### A worked search through crystals that contain gallium for a given minimum direct gap

The question is which of 11 crystals that contain gallium has a minimum direct gap of 0.754 eV, within 0.060 eV. It is answered by calculating the minimum direct gap of the candidates one by one, with PBE+D3(BJ) in VASP. Before the search is started, the mean atomic mass is known for every candidate, as shown below.

```
candidate    structure  mean atomic mass (u)
Al2Ga5InTe8       P3m1                    96
GaAgCl4           C2/m                    53
GaAlSb2          P-4m2                    85
Ga4Te3S           P3m1                    87
Al2GaBN4          Amm2                    24
GaInN2            P3m1                    53
AlGaO3             R3m                    29
Ga2InSe2S           Cm                    74
Ga4TeSe2S         P2/m                    75
ZnGa2S4            I-4                    48
AlGaBN3         P6_3mc                    25
```

Earlier results for crystals that contain gallium show that those with a higher mean atomic mass mostly have a smaller minimum direct gap. This is used to guide the choice of the next candidate.

To begin with, the minimum direct gap of AlGaO3 is calculated. It is 1.942 eV. The result lies above the target. For this reason Ga2InSe2S is taken next, as its mean atomic mass is higher (74 u). A value of 0.792 eV is obtained. This result lies within the tolerance, and the search among the crystals is stopped here after two runs.